Locating a crystal with a chosen mean nearest-neighbour distance among crystals that contain titanium

Which of 12 crystals that contain titanium has a mean nearest-neighbour distance of 2.000 Å, within 0.010 Å? We answer this by calculating one candidate at a time with SevenNet-0 in SevenNet 0.13.0.

For every candidate, the mean atomic mass is known beforehand. It is given in the following table.

| candidate | structure | mean atomic mass (u) |
|---|---|---|
| ScTiAlBiO6 | R3 | 42.48 |
| HfTi2PbO6 | R32 | 57.74 |
| Ti2AlBiO6 | R3 | 42.77 |
| HfTi2Ni3Sn3 | Imm2 | 89.60 |
| HfTiV2O8 | C222 | 38.02 |
| Sr2TiCrO6 | P4/mmm | 37.11 |
| KNaTiO3 | C2/c | 26.33 |
| HfTi2MoO8 | C2/m | 41.51 |
| BaTiB2O6 | R-3 | 30.28 |
| LaTiAl2O6 | P4/mmm | 33.67 |
| BaZrTiSnO6 | P4mm | 49.11 |
| Hf6TiC7 | R-3m | 85.92 |

For crystals that contain titanium, earlier results indicate that the mean nearest-neighbour distance is mostly larger when the mean atomic mass is higher. The next candidate is chosen with this in mind.

The first candidate is BaTiB2O6. Its mean nearest-neighbour distance comes out as 1.584 Å. That is too low, so a crystal with a higher mean atomic mass is next: HfTi2PbO6, with a mean atomic mass of 57.74 u. It gives 2.039 Å. The last two results, on a straight line, point to a mean atomic mass of roughly 55.39 u. Among those left, BaZrTiSnO6 is closest (49.11 u). Result: 2.093 Å. BaZrTiSnO6 does not follow the rule of thumb: its result lies further from the target. This shows that the mean atomic mass is not all that matters. The search continues. Since we are above the target, we move to a lower mean atomic mass. ScTiAlBiO6, at 42.48 u, gives 1.996 Å. Hence this crystal is the one we set out to find, and the search ends.